Finding the biaxial strain in the (001) plane that gives Sc4InN5 (C2/m) a target density

For Sc4InN5 (C2/m), I searched for the biaxial strain in the (001) plane that brings the density to 5.38 g/cm³ ± 0.01 g/cm³. All runs used PBEsol in Quantum ESPRESSO 7.5. The available settings are limited to -1, 0, +1 and +2 %, and I have no runs at any other value.

I began with a run at +2 %, which gave 5.16 g/cm³. At this point the result is too low. I know that stretching a crystal usually lowers its density, so the next setting to try is 0 %. It gave 5.30 g/cm³. A straight line through the last two runs reaches the target at about -1.1 %. The nearest available setting is -1 %, which gave 5.38 g/cm³. The result lies within the tolerance of the target, so no further runs are needed.

The table below lists all runs described above in the order in which I made them.

| strain (%) | density (g/cm³) |
|---|---|
| 2 | 5.16 |
| 0 | 5.30 |
| -1 | 5.38 |